Target: a maximum zone-centre phonon frequency without LO shift of 412 cm⁻¹, within 20 cm⁻¹. Candidates: 11 crystals of three elements. Method: r2SCAN in the unnamed code, one candidate at a time.

Earlier calculations give the mean nearest-neighbour distance of every candidate. The values are listed below.

| candidate | mean nearest-neighbour distance (Å) |
|---|---|
| LaRu2As2 (I4/mmm) | 2.6002 |
| Si5Sn2Pb (Cmm2) | 2.4910 |
| Cd4Se3S (P3m1) | 2.6122 |
| YAlO3 (Imma) | 1.9565 |
| TiSiO4 (I-4m2) | 1.7937 |
| Zn8Se3S5 (P3m1) | 2.3582 |
| Al2CoNi (P4/mmm) | 2.4583 |
| AlInAs2 (R3m) | 2.5006 |
| NbCo6W (P-6m2) | 2.4601 |
| Ti3InC (Pm-3m) | 2.2910 |
| SrTiO3 (Amm2) | 2.0694 |

The search relies on a rule for crystals of three elements. From earlier results, those with a larger mean nearest-neighbour distance mostly show a lower maximum zone-centre phonon frequency without LO shift.

First we calculate LaRu2As2. The maximum zone-centre phonon frequency without LO shift is 277 cm⁻¹. Below the target, so we move to a smaller mean nearest-neighbour distance. NbCo6W has 2.4601 Å and gives 312 cm⁻¹. The last two results give a linear estimate: a mean nearest-neighbour distance of about 2.0598 Å. Of the candidates left, SrTiO3 is closest, at 2.0694 Å. It gives 549 cm⁻¹. A straight line through the last two results puts the target at a mean nearest-neighbour distance of about 2.2952 Å. Among those left, Ti3InC comes nearest (2.2910 Å). It gives 642 cm⁻¹. Against the rule of thumb, Ti3InC moved away from the target. Other factors than mean nearest-neighbour distance matter too. We go on. A value above the target calls for a larger mean nearest-neighbour distance. The choice is Al2CoNi, whose mean nearest-neighbour distance is 2.4583 Å, and its result is 395 cm⁻¹. This is the crystal the search looked for.